Search over pressure for a target volume per atom of Si5Ge6Pb (P3m1)

At which pressure does the volume per atom of Si5Ge6Pb (P3m1) reach 22.35 Å³, within 0.02 Å³? PBEsol calculations in the unnamed code are used to find out. Runs are restricted to 0, 0.5, 1 and 1.5 GPa, with no intermediate settings possible.

At 0 GPa, the first calculation yields 22.66 Å³. The search moves to 1 GPa, because the value is too high and pressure lowers the volume per atom. The result there is 22.35 Å³. This is within the tolerance, so the search ends after two runs.